The question addressed here is what biaxial strain in the (100) plane gives Nb2WMo (P2/m) a mean nearest-neighbour distance of 2.706 Å, to within 0.004 Å. Each step is a calculation with r2SCAN, carried out in VASP. The available settings are limited to -3.6, -2.4, -1.2 and 0 %.

At 0 %, the starting point, the result is 2.783 Å.
The current value is too high, and stretching a crystal usually moves its atoms apart. The search therefore continued with -2.4 %, which produced 2.732 Å.
From a linear estimate the target should lie at roughly -3.6 %. The run is made at -3.6 %, the closest available setting, and returns 2.706 Å.
The value is accepted, being within the tolerance, and the search ends.